Calculations with r2SCAN in VASP are used to find at which strain along [100] under uniaxial stress the volume per atom of SnO2 (rutile) comes to 12.120 Å³, within 0.005 Å³. Runs could be performed at -1.5, -0.75, 0, +0.75 and +1.5 % and at no other settings.

A first calculation at −1.5 % gives 12.094 Å³. Here the value was too low, and stretching a crystal usually gives it more volume. The next setting chosen on that basis was −0.75 %, giving 12.120 Å³. The result falls within the tolerance, which concluded the search.